The question addressed here is at which share of S replaced by Se the volume per atom of BaS2 (C2/c) comes to 30.070 Å³, allowing a deviation of 0.200 Å³. Calculations with PBEsol, run in VASP, are used to answer it. Runs can be carried out at 0, 25, 50, 75 and 100 % and at no other settings.

A first calculation at 25 % returns 29.214 Å³. Because the value falls short of the target and the right direction cannot be told from a single run, a second run is placed at 0 %, with the result 28.240 Å³.

According to a linear estimate based on the last two runs, the target is reached at about 47 %. The nearest available setting is 50 %, where the result is 30.137 Å³. This is within the tolerance of the target, so the search ended here after three runs.